# A target formation energy in crystals that contain thallium

Here's the question. We have 12 crystals that contain thallium. Which one has a formation energy of −2.9747 eV/atom, within 0.1000 eV/atom? We calculate the formation energy with PBEsol in ABINIT, one candidate at a time. Here's the mean atomic mass of each candidate. That part is known already.

```
candidate                  mean atomic mass (u)
Tl3SbO3 (R3m)                             111.8
Cs2ScTlCl6 (Fm-3m)                         72.8
AlGaTlP3 (Imm2)                            65.7
TlCdSbS (R3m)                             117.7
AlTlF4 (C2/c)                              51.2
NbTlPb2O6 (Amm2)                           80.8
AlTlF4 (P4/mmm)                            51.2
TlSnF3 (cubic perovskite)                  76.0
Tl2MoO6 (P-31m)                            66.7
Ga3InTl2P6 (P-4m2)                         76.5
TlPbI2Br (P2_1/m)                         149.1
Rb2ScTlCl6 (Fm-3m)                         63.3
```

Earlier results for crystals that contain thallium show a pattern. Those with a higher mean atomic mass mostly have a higher formation energy. We use that to pick the next candidate.

Let's begin with TlPbI2Br. We get −0.7744 eV/atom. Too high. So next we want a lower mean atomic mass. That's NbTlPb2O6, at 80.8 u. It gives −1.5573 eV/atom. That's above the target. We go for a lower mean atomic mass: AlTlF4 (C2/c), with 51.2 u. Result: −2.9714 eV/atom. That is within the tolerance of the target. So we have found it, after three runs.